It was to be determined which of 12 crystals that contain hafnium has a formation energy of -0.60 eV/atom within 0.10 eV/atom. Candidates were calculated one after the other using SIESTA at the PBEsol level. The table below gives the mean nearest-neighbour distance of each candidate, as obtained in earlier calculations.

| candidate | structure | mean nearest-neighbour distance (Å) |
|---|---|---|
| Mg2ZrHfSi2 | P-3m1 | 2.72 |
| Hf3NbS8 | I-42m | 2.46 |
| HfZnBi | P4/mmm | 3.03 |
| ZrHfIn2 | Pmc2_1 | 2.85 |
| Hf3SiO8 | R-3 | 1.90 |
| Hf2Si2GeSnN8 | Pm | 1.86 |
| Hf2Ti3N5 | I4/mmm | 2.13 |
| RbCaHfNbO6 | F-43m | 2.17 |
| Hf3Nb2Mo3N8 | Pm | 2.20 |
| ZrHf5C3N3 | Cm | 2.27 |
| ZrHfMo2N4 | P2/m | 2.20 |
| Ba2HfTiO6 | Pmm2 | 2.13 |

Since, for crystals that contain hafnium, a larger mean nearest-neighbour distance has mostly been accompanied by a higher formation energy in earlier results, candidates are chosen with this in view. The search was started with Ba2HfTiO6. Its formation energy was found to be -3.47 eV/atom. The value falls short of the target. Accordingly, HfZnBi, whose mean nearest-neighbour distance is larger at 3.03 Å, was calculated next and yielded 0.02 eV/atom. Drawing a straight line through the previous two results pointed to a mean nearest-neighbour distance of about 2.87 Å. Among those left, ZrHfIn2 (2.85 Å) was closest. Its result was -0.13 eV/atom. A linear estimate from the last two results indicated a mean nearest-neighbour distance of about 2.29 Å. The nearest remaining candidate, ZrHf5C3N3 (2.27 Å), yielded -1.67 eV/atom. A linear estimate from the last two results placed the target at a mean nearest-neighbour distance of about 2.67 Å. The nearest candidate left was Mg2ZrHfSi2 (2.72 Å), which gave -0.27 eV/atom. A result above the target was obtained, so Hf3NbS8 was selected, having a smaller mean nearest-neighbour distance of 2.46 Å. The calculation gave -1.37 eV/atom. The search was stopped after six runs. As follows from the results collected and the rule applied, the wanted crystal should have a mean nearest-neighbour distance between 2.46 Å and 2.72 Å. No candidate in this interval remains to be tried. Of the values obtained, -0.27 eV/atom for Mg2ZrHfSi2 came closest to -0.60 eV/atom.